Finding a match for a given band gap in crystals with the zinc-blende structure

There are 15 crystals with the zinc-blende structure. We need one with a band gap of 1.04 eV within 0.08 eV. Each candidate is run separately with LDA (VWN) in FLEUR MaX-R8.1. Before these calculations, the structures were relaxed with r2SCAN. Known mean atomic mass for all candidates:

```
candidate	mean atomic mass (u)
GaAs	72.3
SiGe	50.4
ZnSe	72.2
ZnN	39.7
TaGe	126.8
InSb	118.3
ZnO	40.7
AlP	29.0
AlN	20.5
ZnTe	96.5
PdSb	114.1
CdTe	120.0
ZnS	48.7
InAs	94.9
TaSn	149.8
```

Earlier results for crystals with the zinc-blende structure show that a higher mean atomic mass mostly goes with a smaller band gap. This guides the choice.

Run 1 is ZnS. The band gap comes out at 1.90 eV. Too high. We choose InAs, with a higher mean atomic mass of 94.9 u. It gives 0.00 eV. A straight line through the last two results puts the target at a mean atomic mass of about 69.6 u. Of those left, ZnSe comes nearest (72.2 u). It gives 1.03 eV. This is the crystal in question, and the search is done.